# Finding a crystal with a chosen formation energy among crystals of space group I4/mcm that contain silicon

Which of 11 crystals of space group I4/mcm that contain silicon has a formation energy of 0.25 eV/atom, within 0.04 eV/atom? We calculate the formation energy one candidate at a time with PBEsol in GPAW. The table below gives the known mean atomic mass of each candidate.

<table>
<tr><th>candidate</th><th>mean atomic mass (u)</th></tr>
<tr><td>CuSi2</td><td>39.91</td></tr>
<tr><td>TaV4Si3</td><td>58.62</td></tr>
<tr><td>SiS2</td><td>30.74</td></tr>
<tr><td>LiSi2</td><td>21.04</td></tr>
<tr><td>NbV4Si3</td><td>47.62</td></tr>
<tr><td>Zr2Si</td><td>70.18</td></tr>
<tr><td>HfV4Si3</td><td>58.31</td></tr>
<tr><td>TiV4Si3</td><td>41.99</td></tr>
<tr><td>Hf2Si</td><td>128.35</td></tr>
<tr><td>MnSi2</td><td>37.04</td></tr>
<tr><td>V5SiB2</td><td>38.05</td></tr>
</table>

Previous results for crystals of space group I4/mcm that contain silicon suggest that their formation energy mostly falls as the mean atomic mass rises, being lower where the mean atomic mass is higher. This relation guided which candidates were tried.

For the first candidate, TaV4Si3, the calculation gives -0.54 eV/atom. The value falls short of the target, so the next candidate has a lower mean atomic mass. This is LiSi2, with 21.04 u, and it gives 0.24 eV/atom. The search thus ends with this crystal as the one that was sought.